Finding the strain along [1-100] under uniaxial stress that gives Ga2TeSe (P-3m1) a chosen uniaxial stress

We want the strain along [1-100] under uniaxial stress that brings the uniaxial stress of Ga2TeSe (P-3m1) to 1.11 GPa, to within 0.10 GPa. Calculations with PBE+D3(BJ) in VASP 6.6.1 are used to find it. The workflow can run calculations only at -1.5, -0.75, +0.75 and +1.5 %.

Our first setting is −0.75 %. The result is −0.56 GPa.
The current value is too low. Since more stretching needs more tensile stress, the next setting has to lie on the side that corrects this, which is +0.75 %. It gives 0.54 GPa.
Drawing a straight line through the last two results, we expect the target near +1.53 %. We run the closest available setting, +1.5 %, and get 1.07 GPa.
The run at +1.5 % gives 1.07 GPa and so meets the target of 1.11 GPa. In total we needed three runs.